Search over biaxial strain in the (010) plane for Si2GeC (Cm). Goal: density 3.884 g/cm³ ± 0.010 g/cm³. Each run uses PET-OMat-S in UPET 0.3.1. Runs are available only at -3.6, -2.4, -1.2 and 0 %.

The first run, at 0 %, gives 3.855 g/cm³.

The value is too low. Since stretching a crystal usually lowers its density, the next setting is -2.4 %, which gives 3.970 g/cm³.

Target between -2.4 % and 0 %. Intermediate run at -1.2 %: 3.910 g/cm³.

The search stops with no accepted setting. The results for -1.2 % and 0 %, which are neighbouring settings, enclose the target of 3.884 g/cm³, but both miss the tolerance. -1.2 % gives the nearest value, 3.910 g/cm³. A linear estimate places the target near -0.6 %.